This section determines, by PW91 calculations in GPAW 26.7.0, the thickness of a film with (0001) faces that brings the band gap of SiO2 (P3_221) to 3.784 eV within 0.020 eV. Before the calculations reported here, each structure was relaxed using PBEsol. Only the settings 5.5, 9.1, 12.7 and 16.4 Å can be computed.

Starting at 16.4 Å, the result is 3.901 eV. An extreme setting was used first and gave a value above the target. The search is thus confined to the settings on the opposite side, of which 12.7 Å is taken next. It yields 3.864 eV. The last step moved in the right direction but not far enough, so the next run is at 5.5 Å, further on. It gives 3.576 eV. With the target enclosed between the values at 5.5 Å and 12.7 Å, the next setting is 9.1 Å, which lies between them. It yields 3.789 eV. With this result the target of 3.784 eV is reached within the tolerance, and the search stops.